Using PBE in Quantum ESPRESSO, we calculate the electronic permittivity of one candidate after another from 15 crystals of space group R3m until one comes within 0.2 of 3.5.

Previous calculations provide the band gap of each candidate, and the table below gathers them together.

| candidate | band gap (eV) |
|---|---|
| TiSnPb2O6 | 2.6 |
| KClO3 | 5.2 |
| KNbO3 | 2.5 |
| AlInP2 | 1.4 |
| Na3SI | 2.5 |
| BaTiO3 | 2.6 |
| KNO3 | 3.0 |
| KBrO3 | 3.8 |
| YAlN2 | 1.8 |
| SrTiO3 | 2.2 |
| CsClO3 | 5.3 |
| RbBrO3 | 4.0 |
| RbIO3 | 2.9 |
| Al2CS | 0.9 |
| B2PN | 0.3 |

Within crystals of space group R3m, earlier calculations suggest that a larger band gap usually comes with a lower electronic permittivity. That tendency guides which candidate is tried next.

1. The search begins with SrTiO3, for which the calculation gives 5.8.
2. As the result lies above the target, the next choice is KBrO3, with a larger band gap of 3.8 eV. It gives 2.7.
3. The last two results, taken on a straight line, point to a band gap of about 3.4 eV. We therefore take KNO3, whose band gap of 3.0 eV is nearest, and obtain 2.1.
4. This goes against the rule of thumb: KNO3 lies further from the target than before. Band gap is therefore not all that matters, and we carry on. Since the value falls short of the target, the next candidate should have a smaller band gap. This is KNbO3, at 2.5 eV, which yields 5.1.
5. Assuming a straight line through the last two results gives an estimated band gap of 2.8 eV. Of the candidates still open, RbIO3, with 2.9 eV, is closest. It gives 3.4.

This crystal meets the requirement, and the search is complete.